It was to be determined which of 9 crystals that contain sulfur has an effective electron mass of 0.35 mₑ within 0.01 mₑ. Candidates were calculated one after the other using SIESTA 5.4.2 at the PW91 level. Prior to these calculations, the structures were relaxed with r2SCAN.

The candidates are listed below together with their band gap, taken from earlier calculations.

| candidate | band gap (eV) |
|---|---|
| Mg4TeS3 (Pm) | 2.13 |
| ZrHf3Sn4S16 (P2/m) | 0.31 |
| Mg5HgSe2S4 (Cm) | 1.80 |
| Mg3Zn2HgSe2S4 (Cm) | 1.50 |
| MgZn4HgSe2S4 (Cm) | 1.21 |
| HfSnS4 (Imma) | 0.32 |
| ZrHfSn2S8 (C2/m) | 0.30 |
| Mg4ZnHgSe2S4 (Cm) | 1.72 |
| AlGaS3 (Cc) | 2.29 |

Earlier results for crystals that contain sulfur show that those with a larger band gap mostly have a larger effective electron mass. This is used to guide the choice of candidates.

The search was started with ZrHf3Sn4S16. Its effective electron mass was found to be 0.19 mₑ.

The value falls short of the target. Accordingly, AlGaS3, whose band gap is larger at 2.29 eV, was calculated next and yielded 0.35 mₑ.

This crystal meets the tolerance and is recorded as the result of the search, which required two runs.